# Volume per atom of Fe (bcc) as a function of strain along [001] under uniaxial stress

At which strain along [001] under uniaxial stress does Fe (bcc) reach a volume per atom of 10.89 Å³, within 0.01 Å³? This is determined by calculations with PBEsol in VASP. Calculations are available only at -2.4, -1.2, 0, +1.2 and +2.4 %.

A first calculation at 0 % gives 10.81 Å³. Value so far: too low. Physically, stretching a crystal usually gives it more volume. The search therefore moves to +1.2 %, with the result 10.85 Å³. A straight line through the last two runs reaches the target at about +2.4 %. The nearest available setting is +2.4 %, which gives 10.89 Å³. This value meets the target within the tolerance, and the search is finished after three runs.